The aim is to find, among 13 crystals that contain bismuth, a crystal whose formation energy is -2.381 eV/atom to within 0.100 eV/atom. Candidates were calculated one after another using PBE in VASP 6.6.1. The table below gives, for each candidate, the mean nearest-neighbour distance obtained in earlier calculations.

<table>
<tr><th>candidate</th><th>mean nearest-neighbour distance (Å)</th></tr>
<tr><td>AgBi2 (P6/mmm)</td><td>3.216</td></tr>
<tr><td>TlBiTeSe (P4/mmm)</td><td>3.150</td></tr>
<tr><td>Pb2Bi (P6/mmm)</td><td>3.333</td></tr>
<tr><td>Sc2BiN3 (Immm)</td><td>2.257</td></tr>
<tr><td>Ca3NbBiO7 (I4mm)</td><td>2.106</td></tr>
<tr><td>YFeBiO (P4/nmm)</td><td>2.484</td></tr>
<tr><td>Ca2NbBiO6 (I4/m)</td><td>2.125</td></tr>
<tr><td>YBi2IO4 (P4/mmm)</td><td>2.457</td></tr>
<tr><td>InTlBi2F8 (Cm)</td><td>2.299</td></tr>
<tr><td>KScTaBiO6 (P4mm)</td><td>2.154</td></tr>
<tr><td>Mn2BiPO6 (R3m)</td><td>1.839</td></tr>
<tr><td>BaMnPbBi (Imm2)</td><td>3.126</td></tr>
<tr><td>CePdBi (half-Heusler)</td><td>2.974</td></tr>
</table>

In earlier results for crystals that contain bismuth, crystals with a larger mean nearest-neighbour distance have mostly shown a higher formation energy. This observation is used to choose among the candidates.

The search begins with KScTaBiO6, which gives -2.192 eV/atom. To lower the result, a candidate with a smaller mean nearest-neighbour distance is needed. Ca2NbBiO6, at 2.125 Å, gives -2.402 eV/atom. Since the value is within the tolerance, this crystal is identified as the one sought, and no further candidates need to be examined.